### Selection among crystals that contain yttrium by Young's modulus

Problem: which of 10 crystals that contain yttrium has a Young's modulus of 173.3 GPa within 7.0 GPa? The Young's modulus is calculated one candidate at a time with PET-OMAD-S in UPET. Values of formation energy for the candidates, from earlier calculations:

```
candidate	structure	formation energy (eV/atom)
YInN2	C2/m	-0.847
Y2AlInN4	P2/m	-1.106
Y3Zn2Tl	P-3m1	-0.400
YPd2Si2	I4/mmm	-1.020
LuYBiAs	R3m	-1.089
YAlGaN3	P1	-1.222
Y2Sc2GaN5	R3m	-1.557
Y2Sc2AlN5	C2/m	-1.711
YGe	Cmcm	-0.975
Y6ScGaN8	P2/m	-1.633
```

In earlier results for crystals that contain yttrium, the Young's modulus mostly falls as the formation energy rises: a higher formation energy goes with a lower Young's modulus. The candidates are chosen accordingly.

LuYBiAs is calculated first. Its Young's modulus is 73.2 GPa.

Since the value lies below the target, Y6ScGaN8 is chosen for its lower formation energy of −1.633 eV/atom. It yields 249.5 GPa.

Too high. Next: YAlGaN3, with a higher formation energy (−1.222 eV/atom). Result: 178.1 GPa.

This is the crystal sought. The search is complete after three runs.